At which biaxial strain in the (0001) plane does SiGe3 (P3m1) have a mean nearest-neighbour distance of 2.4378 Å, within 0.0020 Å? We answer this question with PBEsol calculations in GPAW 26.7.0. For this question, the available settings are -1.5, -0.75, 0, +0.75 and +1.5 %, and we cannot compute any values in between.

The search starts at 0 %, where the result is 2.4216 Å.

The current value is too low, and stretching a crystal usually moves its atoms apart. The next setting is therefore +1.5 %. It returns 2.4376 Å. Since the value is within the tolerance, the search ends.